## Which of the crystals of space group Fm-3m has the wanted maximum zone-centre phonon frequency without LO shift?

The task is to find which of 13 crystals of space group Fm-3m has a maximum zone-centre phonon frequency without LO shift of 189.84 cm⁻¹, within 30.00 cm⁻¹. For this, the maximum zone-centre phonon frequency without LO shift of one candidate after another is calculated with PBEsol, using VASP. The mean nearest-neighbour distance of each candidate is known from earlier calculations and is listed in the following table.

<table>
<tr><th>candidate</th><th>mean nearest-neighbour distance (Å)</th></tr>
<tr><td>Na2LuAgI6</td><td>3.158</td></tr>
<tr><td>Cs2NaInCl6</td><td>2.776</td></tr>
<tr><td>Na2PtCl6</td><td>2.540</td></tr>
<tr><td>Sr2MgSO6</td><td>1.922</td></tr>
<tr><td>Ba2SbPO6</td><td>2.032</td></tr>
<tr><td>K2ScCuI6</td><td>3.038</td></tr>
<tr><td>K2PtCl6</td><td>2.564</td></tr>
<tr><td>Cs3AlF6</td><td>2.216</td></tr>
<tr><td>Cs2PtCl6</td><td>2.609</td></tr>
<tr><td>NbVAg2O6</td><td>2.049</td></tr>
<tr><td>Ca6TiO8</td><td>2.186</td></tr>
<tr><td>Rb2PtCl6</td><td>2.581</td></tr>
<tr><td>Ca2NiWO6</td><td>2.077</td></tr>
</table>

For crystals of space group Fm-3m, the mean nearest-neighbour distance and the maximum zone-centre phonon frequency without LO shift have mostly moved in opposite directions in earlier results: a larger mean nearest-neighbour distance went with a lower maximum zone-centre phonon frequency without LO shift. The next candidate is chosen on this basis.

The calculation is first made for NbVAg2O6, giving 895.46 cm⁻¹. A larger mean nearest-neighbour distance should bring the value down, so Na2LuAgI6 is chosen, with 3.158 Å. Its result is 147.38 cm⁻¹. The next candidate is chosen with a straight line through the last two results, which meets the target at a mean nearest-neighbour distance of about 3.095 Å. This is closest to K2ScCuI6 (3.038 Å), which gives 194.28 cm⁻¹. With this crystal the target is reached, so no further candidates need to be calculated.